We search 11 crystals of four elements for one with a band gap of 2.0 eV, within 0.1 eV, and calculate each candidate in turn with PBE0 in VASP 6.6.1. A relaxation with PBEsol provides the crystal structures for these calculations. The known mean atomic mass of every candidate appears in the following table.

```
candidate   structure  mean atomic mass (u)
Ge6TeSe3S2         P1                    72
Sc4AlGaN6          Cm                    30
Hf2NiPtGe2      P-4m2                   126
GaBAsN             Cm                    42
Mg2ZrTiO6      P4/mmm                    28
Cd2PbSeS2        P3m1                    96
GaBPN            P3m1                    31
Sr2ScBiO6        C2/c                    53
TaGaCd2P4        Pmm2                    75
BaSrHf2O6       Fm-3m                    68
AlInCu2Te4        I-4                    97
```

Among crystals of four elements, a higher mean atomic mass mostly goes with a smaller band gap, according to earlier results. This guides which candidate we try.

1. The first candidate is BaSrHf2O6, and its band gap comes out as 6.0 eV.
2. We need a lower result, so we take Hf2NiPtGe2, with a higher mean atomic mass of 126 u. The calculation gives 1.3 eV.
3. This is too low, so we move to a crystal with a lower mean atomic mass: AlInCu2Te4, with 97 u. It gives 2.0 eV.

So this crystal is the one we look for, found after three runs.